We looked for the biaxial strain in the (001) plane at which ZrTiO4 (I-4m2) has a mean nearest-neighbour distance of 1.951 Å, to within 0.001 Å, using LDA in VASP. Only the settings -3, -2, -1 and 0 % were available for the runs.

The search began at 0 %. The result was 1.965 Å. Because stretching a crystal usually moves its atoms apart and the last result was too high, the next setting followed directly: -1 %. Its run gave 1.961 Å. From a linear estimate through the last two runs, the target lay at about -3.5 %. We ran the nearest available setting, -3 %, and got 1.951 Å. With that, the target was met and the search was closed.